Locating the biaxial strain in its plane at which InClO (single layer) reaches a target mean nearest-neighbour distance

We search for the biaxial strain in its plane at which the mean nearest-neighbour distance of InClO (single layer) reaches 2.316 Å within 0.002 Å, using SevenNet-l3i5 calculations in SevenNet. The available settings are limited to -1.2, 0, +1.2 and +2.4 %.

At 0 %, the first calculation yields 2.301 Å. The current value is too low. Since stretching a crystal usually moves its atoms apart, the next run uses +1.2 % and gives 2.316 Å. This lies within the tolerance of the target, and the search ends here.